### Searching over the pressure for a wanted volume per atom of Ta2Nb2CN3 (I4/mmm)

The task is to find the pressure at which Ta2Nb2CN3 (I4/mmm) has a volume per atom of 10.39 Å³. A deviation of 0.02 Å³ is allowed. Each run uses PBEsol in VASP. Settings in between cannot be run. The allowed settings are 0, 2.5, 5, 7.5 and 10 GPa.

The first run is at 0 GPa. It gives 10.63 Å³. So far the result is too high. Since pressure lowers the volume per atom, we move to 2.5 GPa. The result is 10.55 Å³. A linear estimate from the last two runs points to about 7.5 GPa. We take the nearest setting, 7.5 GPa. The result is 10.40 Å³. The value lies within the tolerance. We stop after three runs.